We want the mean nearest-neighbour distance of GaP (zinc blende) at 2.3571 Å, within 0.0009 Å, and need the strain along [111] under uniaxial stress that gets us there. Method: LDA, program: GPAW 26.7.0. The available settings are limited to -2, -1, 0, +1 and +2 %, and the answer must be sought among these.

At 0 % the first run comes out at 2.3533 Å. +1 % is the next setting to try, since the current value is too low and stretching a crystal usually moves its atoms apart. It comes out at 2.3554 Å. From a straight line through the two latest results, the target should be near +1.8 %. At +2 %, the closest option, the result is 2.3576 Å. Close enough to 2.3571 Å, so we're done.